Finding the shear strain between [110] and [001] that gives SiC (zinc blende) a target minimum direct gap

This section searches for the shear strain between [110] and [001] at which SiC (zinc blende) has a minimum direct gap of 4.224 eV, within 0.020 eV. The runs use PBEsol+D3 in GPAW. No values are stored for settings other than 0, +1.5, +3 and +4.5 %.

A first calculation at 0 % yields 4.450 eV. With the first run at an extreme setting and a result above the target, there is no room to go further out. The search continues with +3 % and obtains 4.231 eV. Since this lies within the tolerance of the target, no further runs are needed.